Goal: a surface energy of 2.6 J/m², within 0.1 J/m², among 10 films with (001) faces that contain molybdenum. One candidate per run, calculated with PBE in CP2K 2026.2.

From earlier calculations, the candidates have the following values of mean nearest-neighbour distance:

| candidate | crystal structure | film | mean nearest-neighbour distance (Å) |
|---|---|---|---|
| Pt2Mo(001) | Immm | 16.7 Å | 2.74 |
| WMo(001) | Imma | 8.9 Å | 2.68 |
| MoGe2(001) | Pnma | 8.5 Å | 2.60 |
| WMo2(001) | Fmmm | 13.3 Å | 2.69 |
| CoMo2S4(001) | C2/m | 16.1 Å | 2.29 |
| W2MoSi6(001) | C222 | 19.8 Å | 2.53 |
| CaMoO4(001) | I4_1/a | 11.6 Å | 1.90 |
| ReMo2(001) | Fmmm | 6.6 Å | 2.66 |
| W2Mo(001) | Fmmm | 13.5 Å | 2.70 |
| W3Mo2Si10(001) | Fmmm | 11.4 Å | 2.55 |

Among films with (001) faces that contain molybdenum, earlier results show that a larger mean nearest-neighbour distance mostly goes with a higher surface energy. This guides the choice of candidates.

1. First, WMo(001) is calculated. Its surface energy is 3.1 J/m².
2. Next, with a smaller mean nearest-neighbour distance: W2MoSi6(001) (2.53 Å), giving 2.0 J/m².
3. The last two results give a linear estimate of about 2.61 Å for the mean nearest-neighbour distance, so MoGe2(001), at 2.60 Å, is next. It gives 2.1 J/m².
4. Next, with a larger mean nearest-neighbour distance: ReMo2(001) (2.66 Å), giving 3.0 J/m².

The search ended without a match. Based on the results so far and the search rule, the wanted crystal should have a mean nearest-neighbour distance between 2.60 Å and 2.66 Å, but no untried candidate falls in that range. The closest result was that of ReMo2(001), at 3.0 J/m².